## Identifying a crystal with a given electronic permittivity among crystals of space group Fm-3m

To determine which of 15 crystals of space group Fm-3m has an electronic permittivity of 4.588 (tolerance 0.100), successive PBE calculations were performed in VASP, one candidate at a time.

Prior calculations have established the minimum direct gap of all the candidates, and we summarise them as follows.

| candidate | minimum direct gap (eV) |
|---|---|
| Ca2TiPbO6 | 2.01 |
| YTl2AuCl6 | 2.52 |
| Cs2AgBiCl6 | 2.78 |
| Rb2HfCl6 | 4.17 |
| RbKMg2F6 | 6.92 |
| K2SiF6 | 7.20 |
| Ba2YBiO6 | 1.96 |
| K2PtCl6 | 1.78 |
| K2TaSbO6 | 2.28 |
| Cs2SnCl6 | 2.67 |
| Cs2GeF6 | 6.00 |
| K2PtH6 | 4.13 |
| ZrSnPb2O6 | 2.46 |
| Cs2SiF6 | 6.90 |
| Ba2MgWO6 | 2.91 |

For crystals of space group Fm-3m, previous calculations indicate that those with a larger minimum direct gap mostly have a lower electronic permittivity, and the next candidate was chosen on this basis. For the first candidate, Cs2AgBiCl6, the calculation gave 3.994. The result lies below the target. The next candidate, Ba2YBiO6, has a smaller minimum direct gap (1.96 eV) and gave 4.792. Joining the last two results by a straight line gives a minimum direct gap of approximately 2.17 eV for the target. The candidate nearest to this, K2TaSbO6 (2.28 eV), returned 4.601. This crystal thus satisfies the target of 4.588 and concludes the search.